So we have 9 point defects in crystals that contain indium to pick from. Target change in volume per atom: −0.530 %, tolerance 0.100 %. Calculations are PBE+D3(BJ) in GPAW 26.7.0, one crystal at a time.

Each candidate has a known distance to the site's neighbours from earlier calculations. They are listed below.

```
candidate,crystal structure,defect,mean distance to neighbours (Å)
Ga2In2SeS3,P3m1,"Zn-doped, +1.5% biaxial strain in the (0001) plane, cell of 32 atoms",2.4839
GaInAsN,Pmm2,"25% Si, −2% biaxial strain in the (100) plane",2.4229
In2BiF,P4/nmm,12.5% Se,2.8990
Al2Ga5InSe8,P3m1,4.17% Cl,2.5635
Ga3InTe2Se2,P3m1,8.33% Si,2.5649
GaInSe2,P-3m1,"Zn-doped, −1.2% biaxial strain in the (0001) plane, cell of 32 atoms",2.4954
Ga3InSe3S,P3m1,"Cl-doped, cell of 32 atoms",2.6129
VInP2Br2,P-6m2,12.5% Si,2.4594
AlInAsP,Pmm2,25% S,2.5410
```

We look at earlier results for point defects in crystals that contain indium. Those with a larger distance to the site's neighbours mostly show a larger change in volume per atom. So we choose with that in mind.

We start with Zn-doped GaInSe2. Its change in volume per atom comes out at −1.832 %. That's below the target. We go for a larger distance to the site's neighbours: Cl-doped Ga3InSe3S, with 2.6129 Å. Result: 0.185 %. From the last two points, a straight line gives a distance to the site's neighbours of roughly 2.5712 Å. Ga3InTe2Se2 with 8.33% Si is closest among the rest, at 2.5649 Å. We get −0.481 %. So the answer is Ga3InTe2Se2 with 8.33% Si, with −0.481 %. We needed three runs to get there.